Question: at what biaxial strain in the (001) plane does the minimum direct gap of Ge2N2O (Cmc2_1) reach 3.04 eV, within 0.02 eV? I answered this with PBEsol calculations in GPAW. There are no runs outside -1.6, -0.8, 0, +0.8 and +1.6 %, so intermediate settings cannot be checked.

Starting at 0 % gives 2.85 eV. Below the target, and one run cannot tell which way to move. At −0.8 %: 2.95 eV. A straight line through the last two runs hits the target at about −1.52 %. The nearest available setting is −1.6 %, which gives 3.05 eV. That meets the target: −1.6 % gives 3.05 eV, after three runs.

The table below lists every run from this procedure in the order it was carried out.

| strain (%) | minimum direct gap (eV) |
|---|---|
| 0 | 2.85 |
| −0.8 | 2.95 |
| −1.6 | 3.05 |